At which biaxial strain in the (11-20) plane does the minimum direct gap of AlGaIn2N4 (P3m1) reach 0.41 eV, within 0.01 eV? We answer this with PBE calculations in SIESTA. The settings available for the runs are 0, +0.5, +1 and +1.5 %, and no others.

The search opens with a run at 0 %, which gives 0.62 eV. The value from the first run, made at the extreme setting, is too high. With only one direction left, we take +1 % next. The result is 0.48 eV. A linear estimate based on the last two runs gives +1.50 %. Next is +1.5 %, the closest available setting, with a result of 0.41 eV. That is within the tolerance, and the search ends after three runs.